Among 11 crystals that contain gallium, a crystal with a minimum direct gap of 0.526 eV, within 0.080 eV, is sought. Calculations with LDA in ABINIT 10.8.3 are carried out for one candidate after another. Relaxation of the crystal structures had been carried out with r2SCAN in advance. Below, the mean atomic mass, already known for every candidate, is listed.

| candidate | structure | mean atomic mass (u) |
|---|---|---|
| YGa5N6 | P-3m1 | 43 |
| Al3GaSb4 | P-43m | 80 |
| Ga3B2N5 | I-4m2 | 30 |
| ScNb2GaO8 | C222 | 36 |
| Li2GaInS4 | I-42m | 41 |
| Sc3GaN4 | R-3m | 33 |
| YGa2BN4 | P3m1 | 37 |
| GaN | NiAs type | 42 |
| Sc2AlGaO6 | Cm | 28 |
| Ga2InBN4 | P3m1 | 40 |
| RbHf2GaO6 | P4/mmm | 61 |

The choice was guided by earlier results for crystals that contain gallium, in which the minimum direct gap is mostly smaller where the mean atomic mass is higher. The first candidate is ScNb2GaO8, and its minimum direct gap comes out as 2.043 eV. The last value lies above the target. Moving to a higher mean atomic mass, RbHf2GaO6 (61 u) is calculated, and 1.770 eV is obtained. A crystal with a higher mean atomic mass is required, as the last value is too high. Al3GaSb4, whose mean atomic mass is 80 u, yields 0.571 eV. The target 0.526 eV is thereby met, so this crystal was taken as the one looked for.